The question is at which pressure the electronic permittivity of CaCO3 (Ama2) reaches 2.79, within 0.01. I answered it with PBE calculations in VASP 6.6.1. We can run the calculations at 0, 2.5, 5 and 10 GPa and at no other setting.

Starting at 5 GPa, the result is 2.84.

The result lies above the target, so a second point is needed to find the direction. At 2.5 GPa the value is 2.78.

That is within the tolerance, so the search stops here.